The search looks among 11 crystals of space group I-4m2 for one with a Young's modulus of 196.5 GPa ± 5.0 GPa. Candidates are calculated one by one with PET-OMat-S in UPET.

The candidates and their mean nearest-neighbour distances, as obtained in earlier calculations, are as follows.

| candidate | mean nearest-neighbour distance (Å) |
|---|---|
| Cd5Te2S3 | 2.670 |
| Zn5Te2S3 | 2.469 |
| TiNiRuSi2 | 2.417 |
| Cd5Se2S3 | 2.609 |
| MgCd4O5 | 2.165 |
| Hg5SeS4 | 2.612 |
| Hf2SiSnO8 | 1.851 |
| ZrMnOsW | 2.729 |
| VSi2BiO8 | 1.738 |
| Mg2HgSe2S | 2.562 |
| Hg5Te2S3 | 2.694 |

Earlier results for crystals of space group I-4m2 show that those with a larger mean nearest-neighbour distance mostly have a lower Young's modulus. This guides the choice of candidates.

Candidate 1, Hg5SeS4, yields 44.5 GPa. Too low. Next is VSi2BiO8, whose mean nearest-neighbour distance is smaller at 1.738 Å. Result: 195.4 GPa. The search therefore ends: this is the crystal sought.